### Screening crystals that contain yttrium by effective hole mass

This memo tracks a search through 16 crystals that contain yttrium for an effective hole mass of 0.44 mₑ, within 0.10 mₑ. Each candidate is run separately with PBE in CP2K 2026.2. From earlier calculations, the candidates have the following values of minimum direct gap:

```
candidate,structure,minimum direct gap (eV)
La2YScO6,P3m1,3.5
KYTaBiO6,P4mm,2.3
NaYZr2O6,Amm2,3.9
YScAl2O6,R32,4.0
Li2YInO4,I-4m2,2.7
Y2Tl2S3O,Pm,1.8
YV2BiO8,I-4,2.5
YScGaN3,Imm2,1.6
Y3Sc2GaN6,P3m1,1.0
YAlInN3,P2_1,2.2
Y3ClO4,P4/mmm,2.2
YTaO4,I4_1md,3.6
La2YAlO6,P3m1,3.0
LuYIn2O6,I-42m,1.8
Y6MoO12,R-3,2.4
YSc3GaN5,Cm,1.2
```

Earlier work on crystals that contain yttrium gives a useful rule of thumb: larger minimum direct gap, mostly larger effective hole mass. That is what steers the next pick. We start with KYTaBiO6. Its effective hole mass is 1.58 mₑ. Too high. Next is YScGaN3, whose minimum direct gap is smaller at 1.6 eV, and it gives 0.55 mₑ. Since the value is too high, we try YSc3GaN5, which has a smaller minimum direct gap of 1.2 eV. Result: 0.59 mₑ. That went the wrong way. YSc3GaN5 does not follow the rule of thumb, which tells us minimum direct gap is not all that counts. On with the search. Since the value is too high, we try Y3Sc2GaN6, which has a smaller minimum direct gap of 1.0 eV. Result: 0.53 mₑ. This is the crystal we were looking for, so the search stops after four runs.